Here the candidates are 13 crystals that contain indium, and the target is a band gap of 0.801 eV within 0.070 eV. We compute it with B3PW91 in PySCF for one crystal at a time. Before the calculations, all structures were relaxed with a different method, PBEsol.

For each candidate we already have the mean atomic mass, which is shown here.

```
candidate	mean atomic mass (u)
InP (wurtzite)	72.9
GaInSb2 (P3m1)	107.0
AlInP2 (P-4m2)	50.9
GaInP2 (P3m1)	61.6
In4As3P (P-43m)	89.4
AlInSbP (P-4m2)	73.6
AlInBi2 (P-4m2)	139.9
InP (zinc blende)	72.9
GaIn2P3 (P3m1)	65.4
Al2InBi3 (P3m1)	132.6
GaInCu2O4 (P-3m1)	47.0
In4SbAs3 (P-43m)	100.7
GaInN2 (P3m1)	53.1
```

Previous results for crystals that contain indium indicate that the band gap is mostly smaller when the mean atomic mass is higher. That helps us choose among the candidates.

Starting with InP (zinc blende), we find a band gap of 1.690 eV.

The value exceeds the target. Next is GaInSb2, with a higher mean atomic mass, namely 107.0 u. The calculation gives 0.000 eV.

A linear estimate from the last two points suggests a mean atomic mass near 90.8 u. The closest remaining candidate is In4As3P, at 89.4 u, which gives 0.823 eV.

We have found the crystal we were looking for, after three runs.